Calculations with HSE06 in the unnamed plane-wave code, made one candidate at a time, are used to find which of 15 crystals of space group P4/mmm reaches a Debye temperature of 349.6 K, within 10.0 K. Here are the candidates alongside their volume per atom, as found in earlier calculations.

```
candidate,volume per atom (Å³)
Al4Ni3Ru,12.12
TiAl5Rh,15.92
TiAlAg2,16.81
TiAl5Ir,16.11
Rh2WMo,14.35
NbRuMo2,15.41
NbRhIr2,14.47
TaMo7,15.68
TiAl5Co,14.97
InAuPd2,16.64
In2Ru,20.90
TaAlCu2,13.99
NiAu2Sn,16.71
Al4GaCo5,11.16
Nb5WMo4,16.48
```

Previous results for crystals of space group P4/mmm suggest a useful rule: where the volume per atom is larger, the Debye temperature is mostly lower. The search makes use of this.

The first candidate is TiAl5Ir, with a Debye temperature of 472.1 K.

That is too high, so the next candidate should have a larger volume per atom: TiAlAg2, with 16.81 Å³. It gives 316.0 K.

Joining the last two results with a straight line gives a volume per atom of about 16.66 Å³ for the target, and among the remaining crystals InAuPd2 (16.64 Å³) lies nearest. Its result is 270.6 K.

Contrary to the rule of thumb, InAuPd2 takes us further from the target, a reminder that the volume per atom is not the whole story. We carry on. Since the value is below the target, a crystal with a smaller volume per atom comes next. Nb5WMo4, whose volume per atom is 16.48 Å³, yields 351.5 K.

With that result, the search has found its crystal, after four runs.